Determination of the pressure at which ZnS (P4_2/mnm) attains a prescribed volume per atom

The aim is to identify the pressure for which the volume per atom of ZnS (P4_2/mnm) equals 21.57 Å³ to within 0.10 Å³. This is addressed by calculations with the unnamed plane-wave code at the PBE level. Runs can be carried out at -2, -1, 0, 0.3, 0.7, 1.5, 3, 5, 7.5 and 10 GPa and at no other settings.

The first calculation, at 0 GPa, gives 21.22 Å³.

The last value was found to be too low. This points to the side of -1 GPa, because pressure lowers the volume per atom, and a value of 21.56 Å³ was obtained with that setting. Since the deviation from 21.57 Å³ is within the tolerance, this setting was accepted and the search was terminated after two runs.